At which biaxial strain in the (0001) plane does the strain normal to the plane of Y2CdP2Br2 (R3m) reach −0.68 %, to within 0.10 %? Calculations with PBE in VASP answer the question. The available runs cover -1.5, -0.75, +0.75 and +1.5 % and nothing in between.

We start at +1.5 % and obtain −1.22 %. The value so far is too low. Since a crystal that is stretched in a plane usually gets thinner across it, the next setting to try is +0.75 %, which gives −0.61 %.

This result falls inside the tolerance, and the search stops here. Between the runs, interpolation puts the exact value of −0.68 % at about +0.836 %.